# Finding the pressure that gives K3Sb (Fm-3m) a set change in volume per atom

Task: find the pressure at which the change in volume per atom of K3Sb (Fm-3m) reaches -9.098 % within 0.500 %, using LDA calculations in the unnamed code. The search is restricted to the settings 1, 2, 3 and 4 GPa.

First, at 3 GPa, the result is -12.335 %. Too low, and one run shows no direction, so a second run follows at 4 GPa: -15.116 %.

A linear estimate puts the target at about 1.8 GPa, so 2 GPa is next and gives -9.059 %. The result is close enough to -9.098 %, so the search is complete after three runs.